Finding the share of In replaced by Al that gives InS (Pnnm) a chosen formation energy

The question is at which share of In replaced by Al the formation energy of InS (Pnnm) reaches −0.60 eV/atom, within 0.01 eV/atom. We answer it with PBEsol calculations in VASP 6.6.1. Each run must use one of the settings 0, 25, 50, 75 and 100 %. Other settings are not available.

We begin with 50 %, which yields −0.69 eV/atom. Too low. To learn the direction, we make a second run at 75 %, which yields −0.74 eV/atom. The last two runs, joined by a straight line, point to roughly 5 %. At 0 %, the nearest setting available, the result is −0.53 eV/atom. From a linear estimate through the two most recent runs, the target should lie at about 25 %. The next run is at 25 %, the nearest available setting, and gives −0.60 eV/atom. The result is within the tolerance, which completes the search. In total we made four runs.